# Screening crystals that contain oxygen for a prescribed band gap

The question to be answered is which of 9 crystals that contain oxygen has a band gap of 2.632 eV, within 0.100 eV. The band gap is calculated for one candidate at a time with PBEsol in VASP 6.6.1.

For each candidate, the formation energy has been calculated previously. These values are collected in the table.

\begin{tabular}{lr}
\hline
candidate & formation energy (eV/atom) \\
\hline
ZrTiPb2O6 (I4mm) & -2.4858 \\
Zn4SiSnO8 (I-4) & -1.7529 \\
KNaSeO4 (P-3m1) & -1.4163 \\
SiO2 (Fddd) & -2.8726 \\
LuAl4In3O12 (R3) & -2.6080 \\
CaTa2O6 (P-31m) & -3.0663 \\
Na2Li2TeO (R-3m) & -0.9061 \\
SiGe6O8 (P6\_3mc) & -1.5385 \\
TaNbCu2O6 (R-3) & -2.0392 \\
\hline
\end{tabular}

The selection is guided by earlier results for crystals that contain oxygen, in which a higher formation energy mostly accompanies a smaller band gap.

The first candidate chosen is TaNbCu2O6. Its band gap is calculated as 0.512 eV. This is too low, so a crystal with a lower formation energy is taken next: CaTa2O6, whose formation energy is -3.0663 eV/atom. It gives 4.157 eV. Drawing a straight line through the two most recent results places the target near a formation energy of -2.6366 eV/atom. The candidate closest to this is LuAl4In3O12 (-2.6080 eV/atom), which yields 2.659 eV. The search is concluded here, as this crystal gives the required value.